The strain normal to the plane of PtSn3Se8 (P-3m1) should come to 0.848 %, within 0.200 %. The biaxial strain in the (0001) plane that achieves this is sought with r2SCAN+rVV10 in VASP. Runs are possible only at -1.6, -0.8, +0.8 and +1.6 %.

Starting at +1.6 % yields -2.040 %. Current value: too low. It is known that a crystal that is stretched in a plane usually gets thinner across it. Accordingly, +0.8 % comes next and gives -0.991 %. A straight line through the last two runs reaches the target near -0.60 %. The nearest available setting is -0.8 %, which gives 0.982 %. Close enough to 0.848 %. The search stops after three runs.